### A crystal with the chosen effective hole mass among crystals that contain gold

Among 8 crystals that contain gold, which one reaches an effective hole mass of 0.37 mₑ, to within 0.03 mₑ? Candidates are calculated one by one with PBEsol in GPAW. The following table shows the minimum direct gap of the candidates, as obtained in earlier calculations.

```
candidate	structure	minimum direct gap (eV)
Rb2Hf2Au2PN3	Fmm2	0.686
In2AuCl3	P-3m1	1.136
Au2Se	Pn-3m	1.651
K2LuAuI6	Fm-3m	1.278
CsAu	CsCl type	1.288
AlCd2AuTe4	I-42m	0.425
Tl4Au6S5	P31m	0.903
LiAuS2	Pnnm	1.323
```

Earlier results for crystals that contain gold show that those with a larger minimum direct gap mostly have a larger effective hole mass. This guides the choice of the next candidate. Starting with In2AuCl3, the effective hole mass is 0.54 mₑ. That is too high, so the next candidate should have a smaller minimum direct gap: Tl4Au6S5, with 0.903 eV. It gives 0.89 mₑ. The result for Tl4Au6S5 moved away from the target, against the rule of thumb, so minimum direct gap is not all that matters. The search continues. Since the value is too high, a smaller minimum direct gap is needed. AlCd2AuTe4 has 0.425 eV and gives 0.13 mₑ. A linear estimate from the last two results gives a minimum direct gap of about 0.576 eV. The closest remaining candidate is Rb2Hf2Au2PN3 (0.686 eV). Its result is 0.39 mₑ. With this, the crystal that meets the target of 0.37 mₑ is found, and the search ends.